We looked for the pressure that brings the maximum atomic spin moment of MnNi (Amm2) to 1.56 μB, with a tolerance of 0.03 μB, using PBE in FLEUR. The geometries were relaxed first, using PBEsol, and then kept fixed for these calculations. Only the settings 0, 5, 10 and 15 GPa were possible for the runs.

We started at 10 GPa and got 1.73 μB.

The result is too high. With only one point the direction is unclear, so we checked 5 GPa as well: 1.90 μB.

A straight line through the last two runs reaches the target at about 15.0 GPa. The nearest setting we can use is 15 GPa, and it gives 1.57 μB.

This meets the target of 1.56 μB within the tolerance, which ends the search.

All of the runs described so far are summarised in the table below, in the order in which they were made.

| pressure (GPa) | max. spin moment of an atom (μB) |
|---|---|
| 10 | 1.73 |
| 5 | 1.90 |
| 15 | 1.57 |